We sought the pressure at which the lattice parameter b of InCu3Ag2Sn2 (Pm) reaches 4.0984 Å, within 0.0010 Å, using PET-OMAD-S calculations in UPET. Runs can be carried out only at 0, 1.5, 3 and 4.5 GPa, with no intermediate settings.

The search starts at 0 GPa with a result of 4.1276 Å. With the current value too high, the choice of the next setting follows from the fact that pressure usually shortens the lattice parameters. Accordingly, 3 GPa is calculated next and yields 4.1053 Å. A straight line through the last two runs reaches the target at about 3.9 GPa. The nearest available setting is 4.5 GPa, which gives 4.0986 Å. The result lies close enough to 4.0984 Å to fall within the tolerance, and no further runs are needed.

All runs described above are summarised below, listed in the sequence in which they were performed.

```
pressure (GPa)   b (Å)
0               4.1276
3               4.1053
4.5             4.0986
```